Here the goal is a c-axis phonon-limited resistivity at 300 K of 17 μΩ cm, to within 1 μΩ cm, and the candidates are 10 crystals of two elements. Using PBEsol in the unnamed plane-wave code, we calculate them one at a time.

We can start from earlier results, which give the following values of Drude plasma energy for the candidates.

```
candidate	Drude plasma energy (eV)
Cu3Ag (I4/mmm)	8.801
TaMo (P4/mmm)	6.876
Cu2Sn (P4/nmm)	8.089
NbMo2 (CdI2 type)	8.147
YB2 (P6/mmm)	5.289
V3Mo2 (R-3m)	5.842
W2Mo (CdI2 type)	7.928
PtIr (R-3m)	8.540
Pt3W (I4/mmm)	5.104
In3Pd2 (P-3m1)	5.673
```

Earlier results for crystals of two elements offer a useful guide: those with a higher Drude plasma energy mostly have a lower c-axis phonon-limited resistivity at 300 K.

The first candidate is TaMo, with a c-axis phonon-limited resistivity at 300 K of 10 μΩ cm. That is too low, so the next pick has a lower Drude plasma energy: Pt3W, at 5.104 eV. It gives 25 μΩ cm. A linear estimate from the last two results points to a Drude plasma energy near 6.049 eV. Of those still untested, V3Mo2 is closest at 5.842 eV, and it comes out at 11 μΩ cm. On a straight line through the last two results, the target falls at a Drude plasma energy of about 5.526 eV. So we try In3Pd2, the closest one left at 5.673 eV, and get 12 μΩ cm. That falls short of the target, which points to a lower Drude plasma energy. The choice is YB2, with a Drude plasma energy of 5.289 eV, and it comes out at 15 μΩ cm. So the search closes without a find. To reach the target of 17 μΩ cm, the guiding rule and the numbers gathered so far call for a Drude plasma energy between 5.104 eV and 5.289 eV. None of the candidates left to try sits there, and the nearest value we saw was 15 μΩ cm, for YB2.